We seek the strain along [001] under uniaxial stress at which HfCo2 (cubic Laves) has a volume per atom of 13.65 Å³, to within 0.01 Å³, and determine it with PBE calculations in VASP. Calculations are available only at the following settings: 0, +1, +2 and +3 %.

A first calculation at +2 % yields 13.59 Å³. It helps here to recall that stretching a crystal usually gives it more volume. The value obtained so far is too low, so the next run uses +3 %, on the side this indicates, and yields 13.64 Å³. This is close enough to the target, and no further run is needed.